The question addressed here is which of 9 crystals that contain nickel reaches a density of 9.738 g/cm³, allowing a deviation of 0.200 g/cm³. Candidates were calculated singly with r2SCAN in VASP. Each candidate is listed below together with its known mean atomic mass.

| candidate | mean atomic mass (u) |
|---|---|
| MnGaNi2 (Heusler) | 61 |
| Ni3Sn2Bi2 (Cm) | 119 |
| Na2CrNiF7 (Imma) | 26 |
| Al3Ni (R-3m) | 35 |
| In2Ni3Sb2 (C2/m) | 93 |
| HfNiSi2 (Pmn2_1) | 73 |
| NiAg2Sn (Heusler) | 98 |
| Fe4Ni4Ir (I4/mmm) | 72 |
| Al6Ni2PtRh3 (P4mm) | 65 |

In earlier results for crystals that contain nickel, crystals with a higher mean atomic mass have mostly shown a higher density. This observation is used to choose among the candidates.

The value obtained for HfNiSi2, the starting candidate, is 8.770 g/cm³.

To raise the result, a candidate with a higher mean atomic mass is needed. In2Ni3Sb2, at 93 u, gives 8.542 g/cm³.

Against the rule of thumb, In2Ni3Sb2 takes the result further from the target. This indicates that the mean atomic mass does not account for everything, and the search is continued. As the result falls short of the target, the search moves to a higher mean atomic mass. The next candidate, NiAg2Sn (98 u), yields 9.736 g/cm³.

This is the crystal that was looked for, and the search concludes after three runs.